# Searching crystals of space group R-3m for one with a wanted mean nearest-neighbour distance

To find, among 14 crystals of space group R-3m, the one with a mean nearest-neighbour distance of 2.85 Å, within 0.03 Å, I calculated the candidates one by one using PBE in VASP 6.6.1. The table below lists the mean atomic mass of each candidate, which was already known.

```
candidate   mean atomic mass (u)
Al2In5N7                      52
ZrMoN2                        54
MgSiSb2                       74
ScMnIn2Ni4                    71
NbGeO4                        38
BaAu4Sb2                     167
MgAl2N2                       21
ZnHg                         133
SiGe3                         61
Mn2TeS                        67
HfTaO4                        71
InAlSb2                       96
CoRu                          80
TiMo                          72
```

Earlier results for crystals of space group R-3m show that those with a higher mean atomic mass mostly have a larger mean nearest-neighbour distance, and I used this to guide the choice.

To begin with I took BaAu4Sb2, which gave 2.89 Å. To bring the value down, the next candidate needed a lower mean atomic mass, so I took InAlSb2 (96 u), which gave 2.93 Å. The rule of thumb failed for InAlSb2, whose result lay further from the target, so the mean atomic mass alone does not settle it. The search continued from that point. Since the result was above the target, I moved to MgSiSb2, with a lower mean atomic mass of 74 u, and got 2.85 Å. This is therefore the crystal the search was meant to find, reached after three runs.